### Tuning the density of PdTe2 (CdI2 type) by share of Pd replaced by Pt

At which share of Pd replaced by Pt does the density of PdTe2 (CdI2 type) reach 8.51 g/cm³, within 0.10 g/cm³? LDA calculations in Quantum ESPRESSO answer this. The available settings are 0, 33.3, 66.7 and 100 %, and no others.

The run at 66.7 % comes first and returns 9.80 g/cm³. The value exceeds the target. To find the direction, a second run is made at 33.3 %. It gives 9.15 g/cm³. The linear estimate from the last two runs is about 0 %, so the next run is at 0 %, the closest available setting: 8.51 g/cm³. That meets the target 8.51 g/cm³ within the tolerance. Search complete after three runs.